Finding the share of As replaced by Sb that gives Al3GaAs3P (Pm) its wanted lattice parameter a

Calculations with PBEsol in CP2K tell us at which share of As replaced by Sb the lattice parameter a of Al3GaAs3P (Pm) equals 6.560 Å within 0.020 Å. Only the settings 0, 33.3, 66.7 and 100 % are available for a run, and the search stays within them.

We start at 100 % and obtain 6.985 Å. The search starts at the end of the available range, but the value there is too high. As a result, every remaining candidate lies on one side, and 33.3 % comes next. It yields 6.698 Å.

A linear estimate from the last two runs puts the target near 1 %. We run the nearest available setting, 0 %, and obtain 6.565 Å. This lies within the tolerance, so the search stops after three runs.